Calculations with SevenNet-l3i5 in SevenNet are used to find the biaxial strain in the (0001) plane that brings the strain normal to the plane of K3S2O (P3) to −0.75 %, within 0.10 %. Calculations can be done at -1.6, -0.8, +0.8 and +1.6 % and at no other setting.

A first calculation at −1.6 % yields 1.48 %. It is known that a crystal that is stretched in a plane usually gets thinner across it. With the current value too high, the search continues at −0.8 %, which yields 0.73 %. By a linear estimate from the last two runs, the target lies at about +0.78 %. The next run is at +0.8 %, the nearest available setting, and gives −0.69 %. The result lies close enough to −0.75 %, so the search stops after three runs.